The question is which thickness of a film with (100) faces brings the mean nearest-neighbour distance of TiW (Cmmm) to 2.618 Å, with a tolerance of 0.002 Å. It is answered with PBEsol calculations in Quantum ESPRESSO. No runs can be made at settings other than 6.3, 7.8, 9.4 and 11 Å.

The search begins at 7.8 Å, which gives 2.622 Å.
The value is too high. A single run gives no direction, so a second run follows at 6.3 Å, giving 2.618 Å.
The value falls inside the tolerance, which ends the search.